We sought, among 8 films that contain gallium, a crystal with an ionisation energy of 5.233 eV to within 0.050 eV. Candidates were calculated one after another with PBEsol using Quantum ESPRESSO. The following table gives the band gap of the candidates, taken from earlier calculations.

| candidate | crystal structure | film | band gap (eV) |
|---|---|---|---|
| MgAlGaO4(11-20) | R3m | 6.3 Å | 2.6 |
| GaNO4(100) | I-4 | 9.1 Å | 3.1 |
| Al3GaInAs5(100) | Imm2 | 8.1 Å | 0.9 |
| GaP(10-10) | wurtzite | 10.0 Å | 1.3 |
| Ga2AsN(11-20) | R3m | 7.1 Å | 0.5 |
| ScGaN2(001) | Fd-3m | 8.7 Å | 1.3 |
| AlGaIn3P5(010) | Imm2 | 8.1 Å | 1.1 |
| MgScGaO4(11-20) | R3m | 4.9 Å | 3.1 |

Earlier results establish a tendency within films that contain gallium: those with a larger band gap mostly have a higher ionisation energy. The candidates were chosen with this in mind.

1. The calculation for Al3GaInAs5(100), taken first, gives 5.064 eV.
2. The value lies below the target. The next candidate, GaP(10-10), has a larger band gap of 1.3 eV and gives 5.237 eV.

As this value matches the target within the tolerance, the search ends with this crystal, after two runs in total.